We look for the share of Cu replaced by Pt that gives Cu (fcc) a bulk modulus of 164 GPa, to within 7 GPa. Each run is an EAM calculation in LAMMPS. For this search, the available settings are 0, 25, 50, 75 and 100 %. Values in between cannot be calculated.

The search begins at 50 %, with a result of 194 GPa. Too high, then. With one run, the direction is not yet clear. We try 75 % next and get 263 GPa. The change went the wrong way. So the next run is at 0 %. The result is 138 GPa. Next comes a linear estimate. The last two runs point to about 16 %. At 25 %, the closest setting, the result is 163 GPa. The result matches 164 GPa within the tolerance. We stop here.